**Screening crystals that contain oxygen for a target minimum direct gap**

The question was which of 11 crystals that contain oxygen had a minimum direct gap of 1.220 eV, within 0.100 eV. The minimum direct gap was calculated for one candidate at a time with PBEsol+D3(BJ) in SIESTA. Relaxation of the crystal structures had been carried out beforehand with PBEsol.

For all candidates, the mean atomic mass had already been established. It is listed below.

| candidate | structure | mean atomic mass (u) |
|---|---|---|
| Mg3ZnO4 | C2/m | 25 |
| MgZn5O6 | R3 | 37 |
| AlGaO3 | Cm | 29 |
| LuAlO3 | P6_3/mmc | 50 |
| AlBiO3 | P6_3/mmc | 57 |
| Li4H4SeSO10 | P1 | 15 |
| Mg4ZnSnO6 | P2/m | 31 |
| Al2O3 | C2/m | 20 |
| SiO2 | C222_1 | 20 |
| MgZn6O7 | R3m | 38 |
| InGaZnO4 | R3m | 45 |

In selecting candidates, I relied on the trend found earlier for crystals that contain oxygen: those with a higher mean atomic mass mostly showed a smaller minimum direct gap.

For the first candidate, Li4H4SeSO10, the calculation gave a minimum direct gap of 4.255 eV. This was too high, so a crystal with a higher mean atomic mass was tried next: MgZn6O7, with a mean atomic mass of 38 u. It gave 0.989 eV. Based on a linear estimate from the last two results, the target corresponded to a mean atomic mass of about 36 u. Next came MgZn5O6, the nearest remaining candidate (37 u), which gave 1.231 eV. This crystal therefore matched the target of 1.220 eV, and the search was complete after three runs.